# Uniaxial stress of Sc2Ga5InN8 (P-42m) and the strain along [001] under uniaxial stress required for a given value

The uniaxial stress of Sc2Ga5InN8 (P-42m) is to be brought to -1.022 GPa, within 0.200 GPa, by adjusting the strain along [001] under uniaxial stress. Each run is a GFN1-xTB calculation in tblite 0.8.0. The settings open to calculation are restricted to -2, -1, +1 and +2 %.

The initial run is made at -2 % and gives -1.730 GPa. Given that more stretching needs more tensile stress, a value that is too low points towards -1 %. The run at that setting gives -0.884 GPa. This falls within the tolerance of the target, so the search ends. The runs, interpolated, put exactly -1.022 GPa at a setting of about -1.16 %.